**Li7AuO4 (R-3m) and the pressure needed for a target volume per atom**

At which pressure does the volume per atom of Li7AuO4 (R-3m) reach 12.23 Å³, within 0.10 Å³? Calculations with MACE-MPA-0 in MACE 0.3.16 answer this. We can compute the crystal only at 0, 4, 8 and 16 GPa.

At 0 GPa, the calculation returns 13.30 Å³. The value so far is too high. Since pressure lowers the volume per atom, the next run moves to 8 GPa, which gives 11.56 Å³. A linear estimate places the target around 4.9 GPa. We take the nearest setting, 4 GPa, and obtain 12.29 Å³. This result lies close enough to the target of 12.23 Å³, and the search ends after three runs.